The question to be answered is which of 14 films that contain phosphorus has an ionisation energy of 5.50 eV, within 0.07 eV. The ionisation energy is calculated for one candidate at a time with HSE06@PBE in GPAW 26.7.0. All structures used here had been relaxed beforehand, with PBE.

The table below lists the band gap of the candidates, taken from earlier calculations.

| candidate | crystal structure | film | band gap (eV) |
|---|---|---|---|
| Al2GaP3(11-20) | P3m1 | 3.9 Å | 2.93 |
| GaIn2P3(100) | I-4m2 | 8.2 Å | 1.90 |
| Al3Ga2As3P2(100) | Imm2 | 4.0 Å | 2.61 |
| GaInAsP(11-20) | P3m1 | 4.1 Å | 2.55 |
| Ga5AsP4(100) | Imm2 | 5.9 Å | 1.07 |
| SrCd2P2(0001) | P-3m1 | 7.3 Å | 1.41 |
| MgGeP2(110) | I-42d | 8.2 Å | 1.76 |
| Ga2AsP(100) | Pmn2_1 | 7.9 Å | 2.21 |
| AlGa2As2P(11-20) | P3m1 | 8.0 Å | 1.83 |
| AlGaInP3(010) | Imm2 | 4.0 Å | 2.46 |
| Al3AsP2(100) | Pmn2_1 | 5.9 Å | 1.01 |
| GaPO4(100) | I-4 | 10.0 Å | 4.96 |
| AlP(11-20) | wurtzite | 11.7 Å | 2.62 |
| SrZnPF(100) | – | 8 Å, Zn at the surface | 2.00 |

For films that contain phosphorus, earlier results indicate that the ionisation energy is mostly higher where the band gap is larger. This trend is used in choosing the next candidate.

Al2GaP3(11-20) is calculated first. The result is 6.38 eV.

This is too high, so a crystal with a smaller band gap is taken next: Ga2AsP(100), whose band gap is 2.21 eV. It gives 5.73 eV.

A straight line through the last two results puts the target at a band gap of about 1.96 eV. Of the remaining candidates, SrZnPF(100) comes nearest (2.00 eV), and it gives 4.38 eV.

On the basis of the results obtained and the rule used to guide the search, the required crystal is expected to have a band gap between 2.00 eV and 2.21 eV. None of the candidates not yet calculated falls within this interval. The closest value found is that of Ga2AsP(100), 5.73 eV, and the search is therefore ended after three runs.